Of 8 bismuth-doped crystals that contain nitrogen, which reaches a change in volume per atom of 6.565 %, within 0.100 %? Calculations with MACE-MPA-0 in MACE 0.3.16 answer this, one candidate at a time. Values of the distance to the site's neighbours, taken from earlier calculations, are listed for all candidates.

| candidate | crystal structure | defect | mean distance to neighbours (Å) |
|---|---|---|---|
| Ge3Sn3N8 | P-6 | Bi-doped, cell of 28 atoms | 2.1745 |
| Th2SbN2 | I4/mmm | Bi-doped, −2% biaxial strain in the (001) plane, cell of 25 atoms | 3.8831 |
| Ti2NbN3 | I4/mmm | Bi-doped, cell of 30 atoms | 2.3199 |
| BeSiN2 | Pna2_1 | Bi-doped, cell of 64 atoms | 2.1472 |
| HfTiBN | R3m | Bi-doped, cell of 28 atoms | 2.4818 |
| Si3Ge3N8 | Cc | Bi-doped, cell of 28 atoms | 2.1526 |
| Zr4Ta3VC4N4 | P3m1 | Bi-doped, cell of 32 atoms | 2.4659 |
| Si5GeN8 | Pm | Bi-doped, cell of 28 atoms | 2.1017 |

Earlier results for bismuth-doped crystals that contain nitrogen show that a larger distance to the site's neighbours mostly goes with a smaller change in volume per atom. This guides the choice of candidates. Bi-doped Si3Ge3N8 is calculated first and gives 5.033 %. The value falls short of the target, so the next candidate has a smaller distance to the site's neighbours. Bi-doped Si5GeN8, at 2.1017 Å, gives 6.507 %. That is close enough to the target, and this crystal is the one looked for.